This report covers a search for the share of Se replaced by Te that gives GeSn2Se6 (single layer) a density of states near the Fermi level of 0.53 states/eV per atom within 0.01 states/eV per atom, based on PBE+D3(BJ) calculations in VASP. Relaxation of the structures had been done separately with PBE. Only 33.3, 50, 83.3 and 100 % are available as settings for the runs.

Starting at 50 %, the result is 0.39 states/eV per atom.

The result lies below the target. A second run at 83.3 % is made to find the direction and yields 0.53 states/eV per atom.

That meets the target of 0.53 states/eV per atom within the set tolerance, so no further runs are needed.